Crystals of space group P6_3mc: a search by mean nearest-neighbour distance

Among 11 crystals of space group P6_3mc, we want one whose mean nearest-neighbour distance comes to 1.89 Å, within 0.03 Å. The calculations use PET-MAD-S 1.6 in UPET 0.3.1, one candidate at a time.

Here is the mean atomic mass of each candidate, which is already known:

```
candidate,mean atomic mass (u)
AlGa2P3,43
ScAuGe,105
NbMoCN,54
TiNbAlC,45
TaSnC2,81
LiTlGe,95
GeSiC2,31
Al2GaN3,28
NaCdP,55
HfNbP2,83
ZrTiC2,41
```

To choose well, we use what earlier results show for crystals of space group P6_3mc, namely that a higher mean atomic mass mostly comes with a larger mean nearest-neighbour distance. Our first candidate, TaSnC2, gives 2.10 Å. We are above the target, which points to a lower mean atomic mass. The next candidate is NaCdP, with a mean atomic mass of 55 u, and it gives 2.65 Å. NaCdP moved us away from the target, which the rule of thumb did not predict. This shows that the mean atomic mass is only part of the story. We continue the search. Since the result is too high, the next candidate should have a lower mean atomic mass. We take Al2GaN3 (28 u) and get 1.90 Å. This is the one we were after, with the target of 1.89 Å met, and the search ends after three runs.